The workflow calculates the electron affinity of 11 films with (11-20) faces that contain phosphorus, one at a time. It stops when a result lies within 0.07 eV of 3.78 eV. The calculations use PBEsol in GPAW.

The following table lists the mean nearest-neighbour distance of each candidate. These values come from earlier calculations.

| candidate | crystal structure | film | mean nearest-neighbour distance (Å) |
|---|---|---|---|
| AlIn2P2N(11-20) | P3m1 | 5.8 Å | 2.23 |
| NaLi5P2(11-20) | P3m1 | 4.3 Å | 2.47 |
| Cd2PI(11-20) | P3m1 | 4.3 Å | 2.53 |
| AlP(11-20) | wurtzite | 3.9 Å | 2.30 |
| Al2InAsP2(11-20) | P3m1 | 8.0 Å | 2.39 |
| Al3As2P(11-20) | P3m1 | 4.0 Å | 2.35 |
| Cd4AsPCl2(11-20) | – | 9 Å, As at the surface | 2.51 |
| AlTlAsP(11-20) | P3m1 | 8.2 Å | 2.43 |
| MgGeAsP(11-20) | R3m | 8.0 Å | 2.39 |
| ZnSiP2(11-20) | R3m | 7.6 Å | 2.23 |
| KTiPBr(11-20) | R3m | 3.8 Å | 2.62 |

For films with (11-20) faces that contain phosphorus, earlier results show a trend. Where the mean nearest-neighbour distance is larger, the electron affinity is mostly smaller. The choice of candidates follows this trend.

The first candidate is KTiPBr(11-20). Its electron affinity comes out as 2.84 eV.

Since the value is too low, the next crystal needs a smaller mean nearest-neighbour distance. NaLi5P2(11-20) has a mean nearest-neighbour distance of 2.47 Å. Its calculated value is 2.19 eV.

NaLi5P2(11-20) breaks the expected tendency. Its result is further from the target than before. The mean nearest-neighbour distance is therefore not the only factor. Since the value is too low, the next crystal needs a smaller mean nearest-neighbour distance. ZnSiP2(11-20) has a mean nearest-neighbour distance of 2.23 Å. Its calculated value is 4.82 eV.

Fitting a straight line to the last two results gives a mean nearest-neighbour distance of about 2.32 Å. Of the candidates left, AlP(11-20) is closest, with 2.30 Å. It yields 3.86 eV.

The last two results define a straight line in mean nearest-neighbour distance. This line meets the target near 2.31 Å. Al3As2P(11-20) is nearest to that, at 2.35 Å, and gives 3.82 eV.

This is the crystal the search was looking for. It was found after five runs.